### Locating the biaxial strain in the (110) plane at which CoCu2SnSe4 (I-42m) attains a target mean nearest-neighbour distance

This search seeks the biaxial strain in the (110) plane for which CoCu2SnSe4 (I-42m) has a mean nearest-neighbour distance of 2.4394 Å, with a tolerance of 0.0010 Å. Each run is a PET-OMat-S calculation performed in UPET 0.3.1. Within this study, a crystal can be evaluated at -1.2, 0, +1.2 and +2.4 % only.

The search begins at 0 %, where the result is 2.4321 Å. So far the value is too low. It is known that stretching a crystal usually moves its atoms apart. The search therefore moves to +2.4 %, and the result is 2.4449 Å.

A linear estimate from the two latest runs gives approximately +1.4 %. The nearest available setting is +1.2 %, where the result is 2.4387 Å. The target is reached at +1.2 %, where the calculated value is 2.4387 Å.

The table that follows lists each of the runs described above, ordered as they were performed.

```
strain (%)  mean nearest-neighbour distance (Å)
0                                        2.4321
2.4                                      2.4449
1.2                                      2.4387
```